This problem asks for the biaxial strain in the (11-20) plane that brings the band gap of AlBP2 (R3m) to 0.319 eV, within 0.009 eV. Each run is a PBEsol calculation in GPAW. The settings for which runs can be made are limited to -1.5, -1, -0.5 and 0 %. Values between or beyond these cannot be calculated.

Starting at 0 %, the calculation gives 0.341 eV.

The first run, at the extreme setting, gave a value that was too high, which leaves only one direction open. The run at -0.5 % comes next and yields 0.295 eV. The target of 0.319 eV lies between the results for -0.5 % and 0 %, which are neighbouring settings, but neither result is within the tolerance. The closer of the two is 0 %, with 0.341 eV. A straight line between the two results reaches the target at about -0.24 %.